# Identifying a crystal of suitable transverse speed of sound among crystals that contain iron

This section searches 11 crystals that contain iron for a transverse speed of sound of 1.608 km/s, with a tolerance of 0.060 km/s. Each candidate is calculated in turn with PET-OMat-S using UPET.

The table below lists the mean nearest-neighbour distance of every candidate, taken from earlier calculations.

```
candidate   structure  mean nearest-neighbour distance (Å)
AlFe3C          Pm-3m                               2.0221
MnFe        CsCl type                               2.4329
Fe2CoNi          R-3m                               2.5103
MnFeNi9Pt        Amm2                               2.4864
MnFe14Co         Cmmm                               2.4518
Mn4Fe5Pt       P4/mmm                               2.4587
Fe3Co5           Pmm2                               2.4053
MnFeNi5Ru        Pmm2                               2.5004
InFe6Pb5         Imm2                               2.6992
FeCoNi2Pt4       Pmmm                               2.6375
FeCo3Si2           Cm                               2.3429
```

For crystals that contain iron, earlier results indicate that the mean nearest-neighbour distance and the transverse speed of sound mostly move in opposite directions: a larger mean nearest-neighbour distance tends to accompany a smaller value of transverse speed of sound. The choice of candidates follows this. First, AlFe3C is calculated, giving a transverse speed of sound of 4.458 km/s. Because the result is too high, InFe6Pb5 is calculated next. Its mean nearest-neighbour distance of 2.6992 Å is larger, and it yields 1.623 km/s. With this result the search for a crystal matching 1.608 km/s is complete.